**Matching a set maximum zone-centre phonon frequency without LO shift within crystals that contain magnesium**

This section looks for a crystal among 14 crystals that contain magnesium whose maximum zone-centre phonon frequency without LO shift is 418 cm⁻¹, within 20 cm⁻¹. Candidates are calculated one after another with SevenNet-l3i5 in SevenNet 0.13.0. For each candidate, the bulk modulus is already known from earlier calculations:

```
candidate             bulk modulus (GPa)
Mg3BN3 (P4/mmm)                      110
Mg2Hg3Se5 (Imm2)                      42
MgHgGeSnO6 (R3)                      127
Mg4ZrHfO8 (C2/m)                     127
MgZrZnRu (F-43m)                     105
Mg3CdCo2Te6 (Pm)                      34
MgZn7Te8 (Pm)                         43
Mg2GaInO5 (P6_3/mmc)                 134
MgGaN (P4/nmm)                        72
Mg3Cd3SeS5 (P3m1)                     52
MgIn2GeO6 (R3)                       143
Mg2Hf3O8 (P6_3mc)                    126
Mg2Si (antifluorite)                  57
Mg7Te2Se2S3 (Imm2)                    43
```

Among crystals that contain magnesium, a higher bulk modulus has mostly gone with a higher maximum zone-centre phonon frequency without LO shift in earlier results, and the search uses this as a guide.

First in line is Mg7Te2Se2S3, with a maximum zone-centre phonon frequency without LO shift of 342 cm⁻¹.

With the result too low, Mg2Si follows, having a higher bulk modulus of 57 GPa. It gives 197 cm⁻¹.

The result for Mg2Si moved away from the target, against the rule of thumb, so bulk modulus is not all that counts. The search goes on. Since the value is below the target, a candidate with a higher bulk modulus is chosen: MgGaN, at 72 GPa. Its result is 430 cm⁻¹.

With this result, the search has found its crystal.